# Protocol: the strain along [110] under uniaxial stress needed for a target transverse strain of AlInP2 (P-4m2)

Aim: the strain along [110] under uniaxial stress that brings the transverse strain of AlInP2 (P-4m2) to −0.19 %, within 0.04 %. Method: PET-OMAD-S+D3(BJ) in UPET 0.3.1. The set of settings I can compute is fixed to -1, -0.5, +0.5 and +1 %, and no other setting can be checked.

At −1 %, the first calculation yields 0.37 %. The result so far is too high. Since a crystal that is stretched in one direction usually shrinks across it, I move to −0.5 %, which gives 0.18 %. A straight line through the last two runs reaches the target at about +0.47 %. The nearest available setting is +0.5 %, which gives −0.20 %. With this the target is met, and I close the search after three runs.